The minimum direct gap of 8 crystals of space group Cm is calculated one by one with G0W0@r2SCAN in VASP until one comes to 1.112 eV within 0.100 eV. Before these calculations, all structures had been relaxed with HSE06. For every candidate the mean atomic mass is available beforehand:

| candidate | mean atomic mass (u) |
|---|---|
| Ga2B3N5 | 24.2 |
| Al3Ga3Sb2As3P | 65.8 |
| Li3AlGa2O6 | 23.6 |
| B2SbAs | 54.6 |
| Al4Sb2AsP | 57.2 |
| Ge2Bi2S5 | 80.4 |
| Ta3NbO10 | 56.8 |
| Sc3Al4GaN8 | 26.5 |

Among crystals of space group Cm, a higher mean atomic mass has mostly gone with a smaller minimum direct gap in earlier results. The choice of the next candidate relies on this, within crystals of space group Cm only.

First candidate: B2SbAs, giving 1.321 eV. This is too high, so a crystal with a higher mean atomic mass is next: Al4Sb2AsP, with 57.2 u. It gives 1.797 eV. With Al4Sb2AsP, the result moved the wrong way despite its mean atomic mass. Other factors play a part, and the search goes on. The next candidate, Al3Ga3Sb2As3P, has a higher mean atomic mass of 65.8 u and gives 1.863 eV. The result for Al3Ga3Sb2As3P moved away from the target, against the rule of thumb, so the mean atomic mass is not all that counts. The search continues. The next candidate, Ge2Bi2S5, has a higher mean atomic mass of 80.4 u and gives 1.056 eV. With this result the crystal meets the target of 1.112 eV, after four runs in all.